Screening crystals that contain carbon for a target elastic constant C44

The task is to find which of 11 crystals that contain carbon has an elastic constant C44 of 87 GPa, within 6 GPa. The elastic constant C44 is calculated for one candidate at a time with PET-OMat-S in UPET. For each candidate, the formation energy is already known from earlier calculations:

```
candidate  structure  formation energy (eV/atom)
HfTaVC3        P-3m1                      -0.685
TiSi4C5        I-4m2                      -0.174
Si3C            P3m1                       0.269
TiNb3C2N2      P-6m2                      -0.908
HfWCN            R3m                      -0.711
Zr4Sn2CN       P-3m1                      -1.008
Ta2Ge2SnC      I-4m2                       0.246
VMoC            P3m1                      -0.352
CdNi3C         Pm-3m                      -0.002
Ta6CN2         P-31m                      -0.843
HfSi2C3        I-4m2                      -0.084
```

Among crystals that contain carbon, a higher formation energy mostly goes with a lower elastic constant C44, according to earlier results. This guides the choice of candidates. The first run, for HfTaVC3, yields an elastic constant C44 of 208 GPa. Since the value is above the target, a crystal with a higher formation energy is chosen next. This is Ta2Ge2SnC, at 0.246 eV/atom, and it gives 27 GPa. From the last two results, a linear estimate puts the target at about -0.063 eV/atom in formation energy. Among those left, HfSi2C3 is nearest at -0.084 eV/atom, and its result is 17 GPa. Contrary to the rule of thumb, HfSi2C3 lies further from the target, which shows that formation energy alone does not decide. The search goes on. To raise the result, the search moves to a lower formation energy, choosing VMoC (-0.352 eV/atom). Its result is 84 GPa. This crystal meets the target of 87 GPa, found after four runs.